This section finds the biaxial strain in the (0001) plane at which LaAlO3 (R-3c) has a density of 6.751 g/cm³, within 0.020 g/cm³. The runs use PBEsol in VASP. The calculations cover only the settings -2, -1, 0, +1 and +2 %.

Starting at 0 %, the value is 6.583 g/cm³. The result so far is too low. Since stretching a crystal usually lowers its density, the next setting is −1 %. It gives 6.684 g/cm³. By a linear estimate from the last two runs, the target lies at about −1.7 %. The next run is at −2 %, the closest setting. It gives 6.787 g/cm³. No setting meets the target of 6.751 g/cm³. It lies between the results for −2 % and −1 %, which are neighbours. Both miss the tolerance. The nearest result is 6.787 g/cm³, from −2 %. Linear interpolation puts the target at about −1.7 %.